At which biaxial strain in the (001) plane does the density of Rb2S (antifluorite) reach 3.07 g/cm³, within 0.01 g/cm³? To answer this, we ran PBEsol calculations in SIESTA. Keep in mind that results exist only at -3, -2, -1 and 0 %.

We start at 0 %, which gives 2.99 g/cm³.

So far the result is too low. We know that stretching a crystal usually lowers its density, so the search moves to −2 %. That run gives 3.07 g/cm³.

This lands within the tolerance around the target of 3.07 g/cm³, so no further runs are needed.